Here we have 15 crystals that contain palladium. We want one whose Young's modulus is 428 GPa, give or take 6 GPa. The runs use MACE-MPA-0 in MACE 0.3.16, one candidate at a time.

The table shows the formation energy for each candidate. These values come from earlier calculations.

```
candidate	structure	formation energy (eV/atom)
NiPd3Pt2Si3	Pm	-0.665
Fe7CoNi5Pd	P4mm	-0.017
Pd3PtSi4	Pm	-0.590
MnFePdPt5	Amm2	-0.277
CoPdGe2	P2_1	-0.226
FePdIr6	P4/mmm	0.053
BaLiPdH3	P6_3/mmc	-0.469
NiPd5Si3	Amm2	-0.616
AgAu3Pd4	C2/m	-0.061
NiPdSi2	P2_1/m	-0.518
Co4Pd	Immm	0.053
MnFe2Pd9	P4/mmm	-0.152
FePdSi2	P2_1	-0.424
Sc4Pd3PtSb4	P-43m	-1.075
PdPtSi2	Pmn2_1	-0.630
```

For crystals that contain palladium, earlier results link formation energy and Young's modulus. Where the formation energy is higher, the Young's modulus is mostly higher too. This helps us pick candidates.

First we calculate MnFePdPt5. Its Young's modulus is 234 GPa. Too low. We need a higher formation energy, so we take FePdIr6 (0.053 eV/atom). It gives 425 GPa. It is within the tolerance, so the search ends with this crystal.